## The longitudinal speed of sound of crystals that contain phosphorus: a targeted screening

Among 10 crystals that contain phosphorus, we seek one whose longitudinal speed of sound equals 3.89 km/s within 0.10 km/s, evaluating the candidates one after another with PET-OMat-S in UPET. For each candidate, the mean atomic mass is already available, as shown in the following table.

<table>
<tr><th>candidate</th><th>mean atomic mass (u)</th></tr>
<tr><td>Ga3As2P (I-4m2)</td><td>65.00</td></tr>
<tr><td>CuPSe (Pnma)</td><td>57.83</td></tr>
<tr><td>In4Sb3P (Pmm2)</td><td>106.94</td></tr>
<tr><td>Mg6SbAs2P (Fmm2)</td><td>44.84</td></tr>
<tr><td>TaNb3As2P2 (Cm)</td><td>83.93</td></tr>
<tr><td>Al3SbAsP (C222_1)</td><td>51.43</td></tr>
<tr><td>Al2PN (R-3m)</td><td>24.74</td></tr>
<tr><td>MgSiP2 (I-42d)</td><td>28.58</td></tr>
<tr><td>Ag2PSe (R-3m)</td><td>81.42</td></tr>
<tr><td>In4SbAs2P (Pmm2)</td><td>95.23</td></tr>
</table>

Earlier results for crystals that contain phosphorus show that those with a higher mean atomic mass mostly have a lower longitudinal speed of sound, and this guided the choice of candidates.

Starting with CuPSe, the calculated longitudinal speed of sound is 4.69 km/s. To bring the result down, we choose a crystal with a higher mean atomic mass, Ag2PSe at 81.42 u, which gives 4.02 km/s. From the last two results, a linear estimate suggests a mean atomic mass of about 86.00 u. Among the remaining crystals, TaNb3As2P2 (83.93 u) lies nearest and gives 6.12 km/s. The result for TaNb3As2P2 runs against the rule of thumb and away from the target, indicating that the mean atomic mass does not fully determine it. The search proceeds. Since the result lies above the target, we turn to a crystal with a higher mean atomic mass, namely In4Sb3P (106.94 u), which yields 3.60 km/s. Following a linear estimate of about 104.29 u for the mean atomic mass, we choose In4SbAs2P, the closest remaining candidate at 95.23 u, and obtain 3.91 km/s. Since this result lies within the tolerance, the crystal is the one sought, and no further candidates were needed.